Using PBEsol in FLEUR, we calculate the minimum direct gap of LaBr3 (P6_3/m) at several settings of the biaxial strain in the (0001) plane, looking for the one that gives 3.22 eV within 0.01 eV. Runs are available at -2.4, -1.2, 0, +1.2 and +2.4 % and at no other settings.

The first run, at +1.2 %, gives 3.13 eV. Since the value is too low and one run gives no direction, we probe at 0 %. This gives 3.16 eV. A straight line through the last two runs reaches the target at about −2.4 %. The nearest available setting is −2.4 %, which gives 3.22 eV. We are now close enough to the target of 3.22 eV, and the search is complete after three runs.